Debye temperature of BaSnO3 (cubic perovskite) as a function of pressure

The target is a Debye temperature of 569.5 K for BaSnO3 (cubic perovskite), with a tolerance of 3.0 K. The setting varied is pressure, and each point is calculated with PBEsol in VASP 6.6.1. Calculations are available only at 0, 5, 10 and 20 GPa.

The first run, at 10 GPa, gives 538.3 K. This is too low, and one run does not show which way to go. A second run at 20 GPa gives 568.2 K. That matches the target of 569.5 K within the tolerance, and the search stops here.